**Finding the biaxial strain in the (0001) plane at which K4NaCl5 (R-3m) has the band gap we want**

Take K4NaCl5 (R-3m). We change its biaxial strain in the (0001) plane until the band gap is 5.648 eV, within 0.010 eV. The calculations are r2SCAN, done in VASP. The atoms were not relaxed in these runs. That step had been done before, with PBE. The catch is that runs exist for -1.2, 0, +1.2 and +2.4 % and for nothing in between.

We start at 0 %. The result is 5.617 eV. The value is below the target. We do not yet know the direction, so the next run is at +1.2 %. That gives 5.543 eV. That made things worse. So we try -1.2 % instead, going the other way. It gives 5.689 eV. Look at -1.2 % and 0 %, which sit next to each other. The target 5.648 eV falls between their results. But neither one is close enough. Of the two, 0 % comes closest, at 5.617 eV. Drawing a line between them, we would hit the target near -0.5 %.